### Finding the strain along [110] under uniaxial stress that gives Ba2SnPbO6 (P4/mmm) a set volume per atom

Target: a volume per atom of 14.906 Å³ for Ba2SnPbO6 (P4/mmm), within 0.009 Å³. Calculations with PET-OMAD-S in UPET 0.3.1 search over strain along [110] under uniaxial stress. Runs can be made at -1, -0.5, 0, +0.5 and +1 % and at no other settings.

At 0 %, the result is 14.929 Å³. Because stretching a crystal usually gives it more volume, a value that is too high points to -1 %. That setting gives 14.843 Å³. A linear estimate from the last two runs puts the target near -0.27 %. The closest setting, -0.5 %, yields 14.886 Å³. Between the neighbouring settings -0.5 % and 0 % the result passes 14.906 Å³, yet neither result is within tolerance. Closest: -0.5 %, with 14.886 Å³. Interpolating linearly gives about -0.27 %.

The runs above, in sequence:

```
strain (%),volume per atom (Å³)
0,14.929
-1,14.843
-0.5,14.886
```